# Surface energy across films that contain chromium: looking for a match

Question for this entry: which of the 10 films that contain chromium reaches a surface energy of 1.31 J/m² (within 0.07 J/m²)? Each candidate gets its own PBE calculation in VASP 6.6.1.

Here is the mean nearest-neighbour distance of each candidate, as known from earlier work:

| candidate | crystal structure | film | mean nearest-neighbour distance (Å) |
|---|---|---|---|
| MnCrTe2(11-20) | P-3m1 | 6.3 Å | 2.71 |
| Sr2CrO4(001) | I4/mmm | 12.7 Å | 2.12 |
| CrMoSiGe(001) | P2_1 | 14.5 Å | 2.44 |
| BaCr2As2(101) | I4/mmm | 3.9 Å | 2.61 |
| NbCrP(001) | Pnma | 3.7 Å | 2.40 |
| Zn2CrTe3(010) | Imm2 | 6.6 Å | 2.63 |
| NbCr3C4(100) | C2/m | 14.4 Å | 1.97 |
| CrMoO4(100) | Cmmm | 9.7 Å | 1.89 |
| CrNiTe2(010) | Imm2 | 17.1 Å | 2.65 |
| NbCrO4(110) | I4_1md | 7.0 Å | 1.91 |

Among films that contain chromium, a larger mean nearest-neighbour distance has mostly gone with a lower surface energy in earlier results, so I let that guide the choice.

Candidate 1 is CrNiTe2(010). Result: 0.66 J/m².

To bring the value up I chose NbCrP(001), whose mean nearest-neighbour distance of 2.40 Å is smaller. Its result is 2.37 J/m².

A straight line through the last two results puts the target at a mean nearest-neighbour distance of about 2.55 Å. Among those left, BaCr2As2(101) comes nearest (2.61 Å), and it gives 0.82 J/m².

Too low. I moved to CrMoSiGe(001), whose mean nearest-neighbour distance is smaller (2.44 Å), and got 2.19 J/m².

Stopping the search. By the guiding rule and what I have computed, the mean nearest-neighbour distance of the crystal I am after should sit between 2.44 Å and 2.61 Å. None of the remaining candidates lies there. Closest so far: BaCr2As2(101), at 0.82 J/m².